Which of 13 lithium vacancies has a defect formation energy of 4.23 eV, within 0.20 eV? I worked through them one at a time with r2SCAN calculations in VASP 6.6.1. The table below lists the outward shift of the neighbours of every candidate, as known from earlier calculations.

```
candidate,crystal structure,defect,mean outward shift of neighbours (Å)
LiPd2Ge,Heusler,"Li vacancy, cell of 31 atoms",-0.043
LiPd7,Fm-3m,"Li vacancy, cell of 31 atoms",-0.022
LiAlAg2,Heusler,"Li vacancy, cell of 31 atoms",-0.073
LiMg2Pt,Heusler,"Li vacancy, cell of 31 atoms",-0.101
LiInAg2,Heusler,"Li vacancy, cell of 31 atoms",-0.045
Li2PtH4,I4/mmm,"Li vacancy, cell of 27 atoms",0.106
Li6VCl8,Fm-3m,"Li vacancy, cell of 29 atoms",0.064
Li2Si,R-3m,"Li vacancy (11-fold site), cell of 23 atoms",-0.074
LiC,Immm,"Li vacancy, cell of 31 atoms",0.061
Li2Ga,Cmcm,"Li vacancy (14-fold site), cell of 35 atoms",-0.138
LiF,rock salt,"Li vacancy, cell of 31 atoms",0.080
LiCoAs,P4/nmm,"Li vacancy, cell of 23 atoms",0.002
Li3TaO4,I-43m,"Li vacancy, cell of 31 atoms",0.073
```

For lithium vacancies, earlier results show that those with a larger outward shift of the neighbours mostly have a higher defect formation energy, so I used that to guide the choice.

I began with the Li vacancy in Li6VCl8. Its defect formation energy comes out at 2.73 eV.

That is too low. The next candidate has a larger outward shift of the neighbours. It is the Li vacancy in Li2PtH4, at 0.106 Å, and it gives 4.09 eV.

This is the one, and the search ends here.